# HfSnO4 (R-3m): reaching a target electronic permittivity by varying the pressure

This search concerns HfSnO4 (R-3m). We want its electronic permittivity to come to 5.386, within 0.007, by choosing the pressure. Each setting is calculated with PBEsol in VASP 6.6.1. The runs are limited to 0, 2.5, 5 and 7.5 GPa.

We start at 0 GPa. The result is 5.432. The first run sits at one end of the available settings. Its value is too high. Settings on one side remain to be tried. Next comes 2.5 GPa, with a result of 5.384. This value is close enough to the target. No further runs are needed. By interpolation between the runs, the value 5.386 lies at about 2.40 GPa.